At which biaxial strain in the (001) plane does the maximum zone-centre phonon frequency without LO shift of FeS2 (Pnnm) reach 418.3 cm⁻¹, within 3.0 cm⁻¹? Calculations with PBE in VASP answer the question. Calculations are available only at -1.5, 0, +1.5 and +3 %.

The first run, at -1.5 %, gives 473.9 cm⁻¹. The search began at the end of the range of settings, where the result came out too high. This leaves settings on one side only. With 0 % the calculation gives 454.4 cm⁻¹.

The last two runs, joined by a straight line, point to about +2.8 %. The nearest setting on offer is +3 %. It gives 417.0 cm⁻¹. The target is reached within the tolerance, and the search finishes here.